Objective: a lattice parameter b of 16.3052 Å ± 0.0500 Å among 8 crystals of space group C222 that contain phosphorus. Method: LDA in CP2K, one candidate per run. The mean atomic mass is already known for all candidates and is listed as follows.

| candidate | mean atomic mass (u) |
|---|---|
| AlGaIn4As2P4 | 69.14 |
| Al6SbAs4P | 51.19 |
| Al5InP6 | 36.30 |
| Ga6AsP5 | 54.01 |
| Al4Ga2As4PN | 49.34 |
| In6SbAsP4 | 84.12 |
| Al6AsP5 | 32.64 |
| In6AsP5 | 76.56 |

The choice of candidates follows a trend seen earlier for crystals of space group C222 that contain phosphorus. Where the mean atomic mass is higher, the lattice parameter b is mostly larger as well. Run 1: Al4Ga2As4PN, 15.9059 Å. Since the result is below target, Ga6AsP5 is chosen for its higher mean atomic mass of 54.01 u. It gives 16.3085 Å. This crystal meets the target, and no further candidates need to be checked.